The search looks among 14 crystals that contain gallium for one with a maximum zone-centre phonon frequency without LO shift of 710.0 cm⁻¹, within 30.0 cm⁻¹. Candidates are calculated one by one with PET-MAD-S 1.6 in UPET.

Below is the mean nearest-neighbour distance of each candidate, taken from earlier calculations.

| candidate | structure | mean nearest-neighbour distance (Å) |
|---|---|---|
| AlGaSbP | Cm | 2.4567 |
| TiGa | P4/mmm | 2.7970 |
| YAl2GaN4 | Cmmm | 2.1202 |
| YGa2BN4 | P3m1 | 1.8404 |
| AlGa4As3N2 | R3m | 2.1649 |
| Ga3SbN2 | Cmc2_1 | 2.0969 |
| Sc5GaN6 | Amm2 | 2.0831 |
| Ga2InB2N5 | I-4m2 | 1.7829 |
| Al3Ga3AsN5 | P3m1 | 1.9510 |
| Al3Ga4As7 | R3m | 2.4554 |
| Al2Ga3BiN6 | P3m1 | 1.9517 |
| Ga2SbAsP2 | Imm2 | 2.4500 |
| Y3ScGa2N6 | Cm | 2.0637 |
| Mg3GaP | Pm-3m | 2.6208 |

Earlier results for crystals that contain gallium show that those with a larger mean nearest-neighbour distance mostly have a lower maximum zone-centre phonon frequency without LO shift. This trend guided the choice of candidates.

For TiGa, the first candidate, the maximum zone-centre phonon frequency without LO shift comes out as 269.0 cm⁻¹. Since the value is below the target, AlGa4As3N2 is chosen for its smaller mean nearest-neighbour distance of 2.1649 Å. Its result is 637.7 cm⁻¹. Linear estimation places the target at a mean nearest-neighbour distance near 2.0409 Å. Among the candidates left, Y3ScGa2N6 lies nearest, at 2.0637 Å, and its result is 725.6 cm⁻¹. The search ends with this crystal, which meets the target of 710.0 cm⁻¹ after three runs.